At which biaxial strain in the (001) plane does SiGe4Sn3 (P-43m) reach a volume per atom of 27.1 Å³, within 0.1 Å³? This is determined by calculations with GFN1-xTB in tblite. No runs are provided outside the set -2.4, -1.2, 0, +1.2 and +2.4 %.

The first run, at 0 %, gives 26.7 Å³. The current value is too low. Since stretching a crystal usually gives it more volume, the next setting is +2.4 %, which gives 27.1 Å³. This is within the tolerance, and the search ends.